The task is to identify which of 16 films that contain gallium has a surface energy of 2.3 J/m², within 0.1 J/m². The surface energy is calculated with PET-OMAD-S+D3(BJ) in UPET 0.3.1, one candidate at a time. The candidates and their mean nearest-neighbour distance, as known from earlier calculations, are given in the table below.

| candidate | crystal structure | film | mean nearest-neighbour distance (Å) |
|---|---|---|---|
| Ga2In3AsP4(010) | Imm2 | 6.1 Å | 2.4386 |
| GaN(110) | zinc blende | 7.9 Å | 1.8964 |
| GaAlP2(11-20) | P3m1 | 7.6 Å | 2.3159 |
| GaIn2AsP2(010) | Imm2 | 8.2 Å | 2.4555 |
| Sc3Ga2N5(100) | C2/m | 18.0 Å | 2.0778 |
| Ga2InN3(100) | Cmc2_1 | 9.9 Å | 1.9286 |
| GaAlN2(11-20) | P3m1 | 4.7 Å | 1.8446 |
| Al2GaAs3(11-20) | P3m1 | 8.0 Å | 2.4276 |
| AlGaInAs3(010) | Imm2 | 8.2 Å | 2.4667 |
| AlGa4Sb5(11-20) | R3m | 8.7 Å | 2.6249 |
| Sc2GaN3(001) | I4/mmm | 6.6 Å | 2.0914 |
| Ga5SbAs4(010) | Cm | 8.1 Å | 2.4466 |
| GaCuSe2(110) | I-42d | 9.9 Å | 2.3462 |
| Ga4InSb5(11-20) | R3m | 4.4 Å | 2.6199 |
| AlGa2P3(100) | I-4m2 | 3.9 Å | 2.2870 |
| GaInO3(11-20) | R3c | 10.5 Å | 1.9478 |

Since earlier results for films that contain gallium show a lower surface energy mostly where the mean nearest-neighbour distance is larger, the candidates are chosen with this in view.

The search begins with GaAlN2(11-20), which gives 2.6 J/m². The value is above the target. A larger mean nearest-neighbour distance is therefore sought, and GaInO3(11-20) (1.9478 Å) is calculated next, giving 1.6 J/m². A linear estimate from the last two results places the target near a mean nearest-neighbour distance of 1.8756 Å. The nearest remaining candidate is GaN(110), with 1.8964 Å, which yields 2.3 J/m². Accordingly, this is the crystal sought, and the search is concluded.